**Finding a target mean nearest-neighbour distance among crystals that contain oxygen**

Target: a mean nearest-neighbour distance of 1.928 Å ± 0.030 Å, among 9 crystals that contain oxygen. Each mean nearest-neighbour distance is calculated individually with PET-OMat-S+D3(BJ) in UPET 0.3.1. For all candidates, the mean atomic mass is known in advance:

```
candidate    structure  mean atomic mass (u)
ZrHf3O8           Amm2                 62.89
ZnN2O6            Pa-3                 21.04
ScHO2           Cmc2_1                 19.49
BaSrZrHfO6        Pmmm                 59.07
VPO5                Cc                 23.13
In2O3           P6/mmm                 55.53
Na5H7Se4O18        P-1                 21.35
CO2           P4_12_12                 14.67
CdRh2O4         spinel                 54.60
```

For crystals that contain oxygen, earlier results link a higher mean atomic mass to a larger mean nearest-neighbour distance in most cases. This trend guides which candidate is tried next.

The first candidate is VPO5, with a mean nearest-neighbour distance of 1.562 Å. The result is below the target. We move to a higher mean atomic mass and try In2O3 (55.53 u), which gives 2.208 Å. Too high. The next candidate, CdRh2O4, has a lower mean atomic mass of 54.60 u and gives 2.078 Å. Status: no hit. The results collected so far and the search rule narrow the mean atomic mass of the wanted crystal to between 23.13 u and 54.60 u. None of the candidates not yet run lies inside this window. The closest value was 2.078 Å, for CdRh2O4.